A screen of crystals that contain zirconium by band gap

Calculations with HSE06, run in VASP, are made one candidate at a time to find which of 9 crystals that contain zirconium reaches a band gap of 5.158 eV, within 0.200 eV.

The candidates and their known values of the mean atomic mass are given below.

```
candidate     structure  mean atomic mass (u)
ZrO2             Pca2_1                 41.07
ZrO2           I4_1/amd                 41.07
ZrS           rock salt                 61.64
ZrS           NiAs type                 61.64
ZrPdSn     half-Heusler                105.45
ZrS         zinc blende                 61.64
ZrSnO4           I4_1/a                 45.66
SrZrO3             R-3c                 45.37
ZrSnO4             Pmmn                 45.66
```

Among crystals that contain zirconium, a higher mean atomic mass mostly goes with a smaller band gap, according to earlier results. The search uses this to choose the next candidate.

For ZrO2 (I4_1/amd), the first candidate, the calculated band gap is 5.594 eV. Since the value is too high, we turn to SrZrO3, with a higher mean atomic mass of 45.37 u. The result is 5.281 eV. That matches the target of 5.158 eV, so this is the crystal that was sought.